For C (P6_3/mmc), the biaxial strain in the (0001) plane is sought that gives a density of 3.60 g/cm³ to within 0.01 g/cm³. Each setting is evaluated with SCC-DFTB in DFTB+ 25.1. Calculations are available only at -2, -1, 0, +1 and +2 %, so the question can be answered only for these settings.

The search begins at 0 %, where the result is 3.53 g/cm³. Given that stretching a crystal usually lowers its density, and that the present value is too low, the setting -2 % follows. Its result is 3.67 g/cm³. From a straight line through the latest two points, the target is expected at about -1.0 %. The next run therefore uses -1 %, the closest available setting, and yields 3.60 g/cm³. With this value inside the tolerance, no further runs are needed.

The runs described above are listed below in the order in which they were carried out.

| strain (%) | density (g/cm³) |
|---|---|
| 0 | 3.53 |
| -2 | 3.67 |
| -1 | 3.60 |